Determination of the pressure that gave BaO (NiAs type) the wanted lattice parameter c

Calculations with r2SCAN in VASP were run to find the pressure that brought the lattice parameter c of BaO (NiAs type) to 6.3429 Å within 0.0100 Å. No runs could be made outside the settings 0, 4, 8, 12 and 16 GPa.

Run one was done at 0 GPa and gave 6.6149 Å.
Because pressure usually shortens the lattice parameters, and because the value so far was too high, the search continued with 4 GPa. This run gave 6.5250 Å.
A linear estimate from the last two results put the target at about 12.1 GPa. The run was made at 12 GPa, the closest setting, and gave 6.3899 Å.
The last two runs, joined by a straight line, indicated about 14.8 GPa. At 16 GPa, the closest available, the result was 6.3369 Å.
The tolerance was met, and the search ended here.